At which biaxial strain in the (100) plane does the maximum atomic spin moment of FeAs (Pnma) come to 1.84 μB, to within 0.01 μB? This is answered here by LAK calculations using VASP. All crystal structures had first been relaxed with PBEsol before the values were calculated. Runs are limited to the following settings: -1.5, -0.75, 0, +0.75 and +1.5 %.

At -0.75 %, a value of 1.88 μB is obtained. Too high a value is obtained, and with one run alone the direction cannot be judged. A second run at +0.75 % gives 1.97 μB. The last two runs, joined by a straight line, put the target at roughly -1.42 %. The run is made at -1.5 %, the nearest available setting, and gives 1.84 μB. The target of 1.84 μB is thus reached within the tolerance, and the search ends here.